Among 9 crystals that contain sulfur, we seek one with an effective hole mass of 0.322 mₑ to within 0.007 mₑ, calculating the effective hole mass with PBE+D3 in GPAW for one candidate at a time. The crystal structures had previously been relaxed with r2SCAN. Previously computed values of the band gap are collected for all candidates in the following table.

| candidate | band gap (eV) |
|---|---|
| Cd5HgS6 (Cm) | 0.8 |
| Na3SbSeS3 (R3m) | 1.8 |
| Zn2Cd2TeSe2S (P2) | 0.6 |
| ZnCd5S6 (Cm) | 1.2 |
| MgCd5S6 (Cm) | 1.4 |
| ZnCd3TeSe2S (Cm) | 0.6 |
| Cd4TeSe2S (P-42m) | 0.5 |
| Zn3CdTeSe2S (Cm) | 0.9 |
| Zn2CdHgS4 (P3m1) | 0.7 |

For crystals that contain sulfur, earlier data suggest that the effective hole mass is mostly larger where the band gap is larger, which is used to direct the search.

1. The search starts with Na3SbSeS3, yielding 0.942 mₑ.
2. As this exceeds the target, a crystal with a smaller band gap is chosen next: Zn2CdHgS4, with 0.7 eV, which gives 0.319 mₑ.

The result agrees with 0.322 mₑ within the tolerance, so this crystal is the one sought.